# A search over biaxial strain in the (010) plane for a chosen maximum atomic spin moment of MnCoNiPd (Pmm2)

Calculations with PBEsol in VASP were used to determine at which biaxial strain in the (010) plane the maximum atomic spin moment of MnCoNiPd (Pmm2) came to 3.352 μB, within 0.005 μB. Only the settings -1, 0, +1 and +2 % were available for the runs.

A first run was made at 0 % and gave 3.323 μB.

The value lay below the target, but one run did not indicate the direction of change. A second run at -1 % gave 3.291 μB.

Drawing a straight line through the last two results placed the target near +0.9 %. The closest setting available was +1 %, and it gave 3.353 μB.

That value was close enough to 3.352 μB, and no further runs were made. In total the search took three runs.